Screening crystals that contain antimony by effective hole mass

We look for an effective hole mass of 0.78 mₑ, within 0.05 mₑ, among 13 crystals that contain antimony, calculating one candidate at a time with r2SCAN in VASP.

Here is the minimum direct gap of each candidate, as found in earlier calculations.

```
candidate   structure  minimum direct gap (eV)
Al2SbAs        Pmn2_1                     1.20
Ti2Sb2O7        Fd-3m                     2.20
CsLi2Sb       Heusler                     1.55
Mg2Sb2O7         C2/m                     3.17
CsSb           P2_1/c                     0.84
BaMnSbF        P4/nmm                     1.14
GaSb4As5           Cm                     1.01
CaMg2SbN       P4/mmm                     0.46
ScGe2SbTe5         Cm                     0.47
CuAgSb2S4      Pmn2_1                     0.99
Al7Sb2P5          R3m                     1.09
Zn2SiGeSb4         Pc                     0.43
Ge2BiSbS5          Cm                     0.59
```

Earlier results for crystals that contain antimony show that those with a larger minimum direct gap mostly have a larger effective hole mass. We use this to guide the choice. The calculation for CaMg2SbN, the first candidate, gives 0.13 mₑ. That is too low, so the next crystal should have a larger minimum direct gap: CuAgSb2S4, with 0.99 eV. It gives 0.76 mₑ. That matches 0.78 mₑ closely enough, and we have found our crystal.